The aim is a lattice parameter a of 6.688 Å for KBr (rock salt), within 0.020 Å, by changing the share of K replaced by Rb. Each setting was calculated with PBEsol, using Quantum ESPRESSO. One thing to be aware of is that the setting cannot be varied freely. Runs are possible at 0, 25, 50, 75 and 100 % and at no other values.

Starting at 100 %, the value is 6.842 Å.
Starting at an extreme setting has a useful consequence here: the value was too high, so every remaining candidate lies on the same side. The next run used 50 % and returned 6.699 Å.
This result is within the tolerance, which ends the search.